The question addressed here is which pressure yields a lattice parameter c of 7.70 Å for Ca2TiSnO6 (P4/mmm), within 0.01 Å. It is answered by rigid-ion Morse calculations in LAMMPS. Runs are possible at 0, 3, 6, 9 and 12 GPa only, and no other settings were considered.

The search is started at 0 GPa, which yields 7.82 Å.

Because pressure usually shortens the lattice parameters, and the current value is too high, the search was moved to 3 GPa. There, 7.77 Å was obtained.

The last two runs define a straight line that meets the target near 7.2 GPa. The closest setting that can be used is 6 GPa, which gives 7.73 Å.

A linear estimate from the last two runs places the target at about 8.3 GPa. The calculation is therefore performed at 9 GPa, the closest available setting, and yields 7.70 Å.

Since the deviation from 7.70 Å is within the tolerance, this setting was accepted and the search was terminated after four runs.